## Debye temperature of crystals that contain tin: search for a target value

Target: a Debye temperature of 550 K, within 10 K. Candidates: 15 crystals that contain tin. Method: PBEsol in GPAW 26.7.0, one candidate per run. Values of mean nearest-neighbour distance for each candidate, from earlier calculations, are listed below.

```
candidate   structure  mean nearest-neighbour distance (Å)
MgHfZnSnO6         R3                               2.0204
PtSn2        fluorite                               2.7931
CdSnSb2         I-42d                               2.7956
Zn2SiSnO6          R3                               1.8783
Ge2SnTe3         P3m1                               2.9084
GeSnTeSe          R3m                               2.8518
FeRu2Sn       Heusler                               2.6627
SiSn3C4         P-43m                               2.0185
ZnCdSn2O6          R3                               2.0607
MgSn2Br6        P-31m                               2.7534
Ca3SnO          Pm-3m                               2.5896
SnPbSeS          Pmm2                               2.8563
ZnCdSn2As4        I-4                               2.5213
ZnSnO3            R32                               2.0287
Sc3SnB          Pm-3m                               2.4907
```

In earlier results for crystals that contain tin, mean nearest-neighbour distance and Debye temperature mostly change in opposite directions. Candidates are chosen accordingly.

The search starts with GeSnTeSe, which gives 243 K. Below target. Next is SiSn3C4, with a smaller mean nearest-neighbour distance (2.0185 Å). Result: 549 K. With this result the target of 550 K is met. This is the crystal sought.